## Finding the pressure that gives AlN (wurtzite) a target c-axis lattice thermal conductivity at 300 K

At which pressure does the c-axis lattice thermal conductivity at 300 K of AlN (wurtzite) reach 300 W/(m K), within 3 W/(m K)? I answer this with PET-OMAD-S calculations in UPET. Only the settings 0, 1.5, 3, 4.5 and 6 GPa can be calculated here.

The first run, at 0 GPa, gives 273 W/(m K). The first run uses the setting at one end of the range and gives a value that is too low. Only settings on one side remain, so 3 GPa comes next. It gives 301 W/(m K). That is close enough to the target of 300 W/(m K), and the search ends here.